**Maximum zone-centre phonon frequency without LO shift across crystals of space group P-3m1: finding a match to the target**

Among 11 crystals of space group P-3m1, I looked for one with a maximum zone-centre phonon frequency without LO shift of 588 cm⁻¹ (within 20 cm⁻¹), calculating the candidates one after another with PBE in VASP 6.6.1. Here are the values of mean nearest-neighbour distance for the candidates, all from earlier calculations:

```
candidate  mean nearest-neighbour distance (Å)
HfTaN2                                   2.259
Zr2HfS6                                  2.695
CsLiI2                                   3.325
ScAl2InO6                                1.942
LaLu2YO6                                 2.224
Y2InN3                                   2.410
CaZn2N2                                  2.189
Sc2AlN3                                  2.174
Sc2InN3                                  2.273
K2PtC2                                   2.129
HfMoN2                                   2.231
```

For crystals of space group P-3m1, earlier results show that the maximum zone-centre phonon frequency without LO shift is mostly lower where the mean nearest-neighbour distance is larger, so the search follows that trend.

K2PtC2 was calculated first and gives a maximum zone-centre phonon frequency without LO shift of 1782 cm⁻¹. The result is too high, so a crystal whose mean nearest-neighbour distance is larger comes next. That is Zr2HfS6 (2.695 Å), which gives 270 cm⁻¹. As the result lies below the target, the search continues with Y2InN3, where the mean nearest-neighbour distance is smaller at 2.410 Å, and obtains 548 cm⁻¹. The last two results, joined by a straight line, suggest a mean nearest-neighbour distance of about 2.369 Å. That makes Sc2InN3 the next choice, with 2.273 Å, and it returns 601 cm⁻¹. This is the one we were after, which ends the search after four runs.